We search 12 crystals of two elements for a Debye temperature of 218 K, within 10 K, and calculate the Debye temperature for one candidate at a time with PET-OMAD-S in UPET.

From earlier calculations, I already know the volume per atom of every candidate:

```
candidate   structure  volume per atom (Å³)
CdF2         fluorite                 13.05
MoP            I4_1md                 14.15
Hg2Ir          P4/mmm                 20.87
TaN         rock salt                 10.46
InTe             Immm                 28.96
Si7Sn            Amm2                 21.59
MoSb          WC type                 19.09
In2Ru            Fddd                 17.98
BaCd        CsCl type                 35.79
NiW3       Cu3Au type                 14.42
AlB2           P6/mmm                  8.46
RhRu            P-3m1                 13.38
```

Earlier results for crystals of two elements show that those with a larger volume per atom mostly have a lower Debye temperature. I use this to guide the choice. The first candidate is InTe, and its Debye temperature is 190 K. Because the result is too low, we move to a smaller volume per atom and choose Hg2Ir (20.87 Å³). Its result is 217 K. This matches 218 K within the tolerance, so the search ends here after two runs.